Which of 9 crystals of space group P-3m1 that contain arsenic has a mean nearest-neighbour distance of 2.5337 Å, within 0.0090 Å? We calculate the mean nearest-neighbour distance one candidate at a time with PBE in GPAW 26.7.0.

The candidates and their known mean atomic mass are listed below.

\begin{tabular}{lr}
\hline
candidate & mean atomic mass (u) \\
\hline
CaBe2As2 & 41.59 \\
Nb2AlAsS4 & 51.99 \\
Mg3As2 & 44.55 \\
Cs3As2I9 & 120.76 \\
MnCrAs2 & 64.19 \\
NbMnAs2 & 74.42 \\
Nb2InAsS4 & 62.97 \\
Zr2As2S & 72.87 \\
Nb2GaAsS4 & 57.34 \\
\hline
\end{tabular}

The choice of candidates was guided by earlier results for crystals of space group P-3m1 that contain arsenic, in which a higher mean atomic mass mostly came with a larger mean nearest-neighbour distance. Starting with Nb2AlAsS4, the calculated mean nearest-neighbour distance is 2.4515 Å. With the result too low, the search moves to Nb2InAsS4, whose mean atomic mass of 62.97 u is higher, and obtains 2.5335 Å. This is the crystal that was sought, and the search ends here.